# Tuning the band gap of SnC (zinc blende) by thickness of a hydrogen-capped film with (110) faces

At which thickness of a hydrogen-capped film with (110) faces does the band gap of SnC (zinc blende) come to 2.24 eV, within 0.06 eV? Calculations with PBE+D3(BJ) in SIESTA are used to answer this. No runs can be made at settings other than 3.6, 5.3, 7.1 and 8.9 Å.

The search begins at 3.6 Å, which gives 3.04 eV. The first run used the setting at one end of the range. Its value was too high. Only settings on one side are left, so 5.3 Å is next. It gives 2.37 eV. Moving further in the same direction to 7.1 Å gives 2.22 eV. This meets the target within the tolerance. The search ends after three runs.